Among 10 crystals that contain molybdenum, we look for one with a Fermi velocity of 3.385 ×10⁵ m/s, to within 0.100 ×10⁵ m/s. Candidates are calculated one after another with PBE in CP2K. The geometries are those obtained by relaxing each crystal with LDA. Each candidate comes with its mean atomic mass, which is already known:

| candidate | mean atomic mass (u) |
|---|---|
| NbMoAs2 (Imm2) | 84.67 |
| NbWMo (Fmm2) | 124.23 |
| TaMoN2 (P-3m1) | 76.23 |
| NbMoN2 (P3m1) | 54.22 |
| MoAs (I4_1md) | 85.44 |
| WMoN2 (Pmm2) | 76.95 |
| TiMoN2 (P-3m1) | 42.96 |
| HfMoCN (P3m1) | 75.11 |
| CoMo2 (fluorite) | 83.61 |
| ZrMoSiN (R3m) | 57.32 |

Earlier results hold a useful trend for crystals that contain molybdenum. Their Fermi velocities mostly rise with their mean atomic masses, so a higher mean atomic mass points to a higher Fermi velocity, and this guides the choice.

1. We start with NbWMo and obtain 8.253 ×10⁵ m/s.
2. Too high, so we move to a lower mean atomic mass. For NbMoN2, with 54.22 u, the result is 3.289 ×10⁵ m/s.

This is the crystal sought. It was found after two runs.